# Search for a target effective electron mass among crystals that contain beryllium

I go through 13 crystals that contain beryllium one by one, calculating the effective electron mass with r2SCAN in VASP, until one is within 0.02 mₑ of 0.68 mₑ.

From earlier calculations I already have the band gap of each candidate:

```json
[
  {"candidate": "KBe2BO3F2 (R32)", "band gap (eV)": 7.0},
  {"candidate": "Be3HgSe2S2 (Pmm2)", "band gap (eV)": 1.8},
  {"candidate": "CsNaBeF4 (P6_3)", "band gap (eV)": 7.1},
  {"candidate": "BeSe (P4_2/mnm)", "band gap (eV)": 3.3},
  {"candidate": "MgBeHg2Te4 (P3m1)", "band gap (eV)": 0.6},
  {"candidate": "BeAg2SiS4 (P1)", "band gap (eV)": 2.2},
  {"candidate": "MgBe3Ge4P8 (C2)", "band gap (eV)": 1.3},
  {"candidate": "BeF2 (P6_222)", "band gap (eV)": 8.9},
  {"candidate": "BeCd5SeS5 (Cm)", "band gap (eV)": 1.7},
  {"candidate": "Mg3Be3Cd2S8 (Cmm2)", "band gap (eV)": 3.4},
  {"candidate": "Mg2BeCd2HgSe6 (Pm)", "band gap (eV)": 1.5},
  {"candidate": "BeSO4 (F-43m)", "band gap (eV)": 6.8},
  {"candidate": "ZnBeSi2As4 (I-42m)", "band gap (eV)": 0.8}
]
```

Earlier results for crystals that contain beryllium show that those with a larger band gap mostly have a larger effective electron mass. I use this to choose the next candidate. First candidate: Mg3Be3Cd2S8. Its effective electron mass comes out as 0.28 mₑ. Too low, so next a crystal with a larger band gap: CsNaBeF4, at 7.1 eV. It gives 0.58 mₑ. Drawing a straight line through the last two points, I expect the target near a band gap of 8.3 eV. I take BeF2 (8.9 eV) and get 0.67 mₑ. That is the one. I stop here.